This search looked for the thickness of a film with (10-10) faces that gave AlAs (wurtzite) an ionisation energy of 5.300 eV, within 0.020 eV. The ionisation energy was calculated with PBE, using GPAW 26.7.0 with local orbitals. The only settings at which runs could be carried out were 3.5, 7, 10.5 and 14 Å.

The search began at 14 Å, with a result of 5.189 eV.

With the first result too low at the outermost setting, only one direction was left to search. I then ran 10.5 Å, and it gave 5.218 eV.

Since the last step moved toward the target without reaching it, the next run was made further on, at 7 Å, and gave 5.287 eV.

The result was within the tolerance, and the search ended here after three runs.